### The biaxial strain in the (0001) plane needed for a chosen mean nearest-neighbour distance in In3Au7Sn2Bi3 (P3m1)

For In3Au7Sn2Bi3 (P3m1), which biaxial strain in the (0001) plane brings the mean nearest-neighbour distance to 2.8850 Å, within 0.0007 Å? We calculate it with PBE, using VASP. Only -1.5, -1, -0.5 and 0 % are possible settings for a run here.

At -1 % the result is 2.8890 Å. The value so far is too high. Since stretching a crystal usually moves its atoms apart, the next setting to try is -1.5 %, and it gives 2.8849 Å. The result matches 2.8850 Å within the tolerance, which ends the search after two runs.